We look for a crystal among 14 crystals that contain hafnium with a longitudinal speed of sound of 5.186 km/s. A result within 0.100 km/s counts. Each candidate is calculated on its own with PET-OMat-S in UPET 0.3.1.

We already know the mean atomic mass for all candidates. The table shows these values.

| candidate | mean atomic mass (u) |
|---|---|
| HfZnCu2S4 (I-4) | 62 |
| ZrHf3 (P-6m2) | 157 |
| Hf5WMo2N8 (Pm) | 86 |
| Zr5HfN6 (P-6m2) | 60 |
| ZrHfAlPd (F-43m) | 101 |
| Hf4TiSi2GeO16 (P-4m2) | 48 |
| HfNbN2 (P-6) | 75 |
| Zr2HfCN2 (P3m1) | 67 |
| BaSrHf2O6 (Fm-3m) | 68 |
| HfVAsP (Imm2) | 84 |
| Hf2TaC3 (P-3m1) | 96 |
| ZrHfTi4N6 (P3m1) | 45 |
| HfNi2PtSi4 (Pm) | 75 |
| Hf2SiGeO8 (Cmm2) | 49 |

Among crystals that contain hafnium, a higher mean atomic mass mostly goes with a lower longitudinal speed of sound. This is known from earlier results. It guided my choice.

1. Our first candidate is ZrHfAlPd, with a calculated longitudinal speed of sound of 3.558 km/s.
2. That value is too low. We move to a lower mean atomic mass and take Zr2HfCN2, whose mean atomic mass is 67 u. The result is 6.870 km/s.
3. A linear estimate from the last two results gives a mean atomic mass of about 84 u. HfVAsP is the closest of the remaining candidates, with 84 u. It gives 5.188 km/s.

This is within the tolerance of the target. So this is the crystal we were looking for.